The goal is a mean nearest-neighbour distance of 2.4689 Å for Al2CoNi (Cmmm), with a tolerance of 0.0008 Å, and the setting we vary is the biaxial strain in the (001) plane. Each run is a PBEsol calculation in GPAW. Runs exist for -0.5, 0, +0.5 and +1 %. Those are the only settings we can pick from.

The first run, at +1 %, gives 2.4703 Å. The value so far is too high. We know that stretching a crystal usually moves its atoms apart, so the next setting should lie on the side that corrects this. That points to +0.5 %, which gives 2.4664 Å. Between +0.5 % and +1 % there is no other setting to try, and the target of 2.4689 Å lies between their results. Neither is within the tolerance. The best we have is +1 %, with 2.4703 Å. A straight-line interpolation suggests the target would sit near +0.82 %.